At which biaxial strain in the (100) plane does the band gap of AlGa3O6 (Cm) come to 2.456 eV, within a tolerance of 0.005 eV? This is established through calculations with RPBE using GPAW 26.7.0. Structural relaxation preceded these calculations and was performed with PBE. For this purpose, computations are limited to the values -0.5, 0, +0.5 and +1 %.

The search begins at 0 %, where the result is 2.527 eV. This value is too high, and a single run does not indicate in which direction to proceed. A second run is therefore made at −0.5 %, giving 2.561 eV. Drawing a straight line through the two most recent runs gives an estimate of about +1.04 %. Of the available settings, +1 % lies nearest, and the run there gives 2.459 eV. This agrees with the target within the tolerance, so no further calculation is required.